Out of 10 crystals of space group P2/m that contain nitrogen, we wanted the one whose longitudinal speed of sound is 7.311 km/s, give or take 0.070 km/s. Each candidate was calculated in turn with r2SCAN, using VASP 6.6.1. Previous calculations provide the volume per atom of all candidates, as follows:

```
candidate  volume per atom (Å³)
Sc2AlGaN4                10.149
YAl2InN4                 10.896
Y2ScAlN4                 12.303
Y2ScGaN4                 12.632
YGa2InN4                 11.518
YSc2AlN4                 11.617
Sc2AlInN4                11.023
LaSc2AlN4                12.781
YSc2InN4                 12.582
Y2ScInN4                 13.362
```

For crystals of space group P2/m that contain nitrogen, earlier results suggest a trend: the volume per atom and the longitudinal speed of sound tend to move in opposite directions, so those with a larger volume per atom mostly have a lower longitudinal speed of sound. This guides which one to pick.

The first candidate is Sc2AlInN4, and its longitudinal speed of sound comes out at 8.527 km/s.

This is more than the target, which points toward a larger volume per atom. YSc2InN4, with 12.582 Å³, gives 7.928 km/s.

The result is above the target. I therefore moved to a crystal with a larger volume per atom, namely Y2ScInN4 (13.362 Å³), which gives 7.348 km/s.

This is close enough to the target of 7.311 km/s, so the search ends here, after three runs.